Among 12 crystals of space group P4mm, a crystal is sought whose Fermi velocity equals 2.5 ×10⁵ m/s to within 0.2 ×10⁵ m/s. Candidates are calculated one after the other with LAK in VASP. Prior to these calculations, all structures were relaxed with PBEsol. For all candidates, the mean atomic mass is available beforehand. The values are as follows.

| candidate | mean atomic mass (u) |
|---|---|
| AlGaCoPd | 65.51 |
| TiCuRuW | 99.08 |
| TiCuIrW | 121.87 |
| Ti2CuRu | 65.09 |
| AlGaFePd | 64.74 |
| TiNiPtRu | 100.68 |
| TiVMnFe | 52.40 |
| TiNiIrRu | 99.96 |
| CuRuMo2 | 89.13 |
| TiCuPtW | 122.58 |
| Nb2CuRu | 87.61 |
| TiNiCuW | 88.49 |

Among crystals of space group P4mm, a higher mean atomic mass has mostly gone with a lower Fermi velocity in earlier results, and the search makes use of this. The first crystal calculated is TiNiCuW, with the result 3.1 ×10⁵ m/s. As the value exceeds the target, the next candidate is chosen with a higher mean atomic mass. This is TiCuRuW (99.08 u), which yields 3.7 ×10⁵ m/s. The result for TiCuRuW moved away from the target, contrary to the rule of thumb, so the mean atomic mass is evidently not the only factor. The search continues. With the value too high, TiCuIrW is chosen next for its higher mean atomic mass of 121.87 u. Its result is 2.2 ×10⁵ m/s. Since the value is too low, a candidate with a lower mean atomic mass follows, namely TiNiPtRu with 100.68 u. The calculation gives 2.2 ×10⁵ m/s. As the value falls short of the target, the next candidate is chosen with a lower mean atomic mass. This is TiNiIrRu (99.96 u), which yields 2.4 ×10⁵ m/s. The search is complete, since this crystal meets the target, 2.5 ×10⁵ m/s.